Goal: among 10 crystals of space group P4mm, one with a band gap of 3.487 eV, within 0.100 eV. The band gap is calculated per candidate with revPBE in GPAW. The crystal structures were relaxed with PBEsol before these calculations.

Each candidate's mean atomic mass is already available. The table lists it.

| candidate | mean atomic mass (u) |
|---|---|
| TaGaPb2N4 | 90.1 |
| ZrTiPb2O6 | 64.9 |
| Ca2TaGaN4 | 48.4 |
| Sr2TaGaN4 | 60.2 |
| AlAg2Pt2As | 118.0 |
| TaIrRuGe | 136.7 |
| PtGeSeS | 94.7 |
| Ba2TaGaN4 | 72.7 |
| SrZrO3 | 45.4 |
| Ba2ZrTiO6 | 51.0 |

Earlier results for crystals of space group P4mm show that those with a higher mean atomic mass mostly have a smaller band gap. This guides the choice of the next candidate. Starting with TaIrRuGe, we get 0.000 eV. The result falls short of the target. We pick a crystal with a lower mean atomic mass, SrZrO3 at 45.4 u, and obtain 3.462 eV. This is the crystal the search was looking for.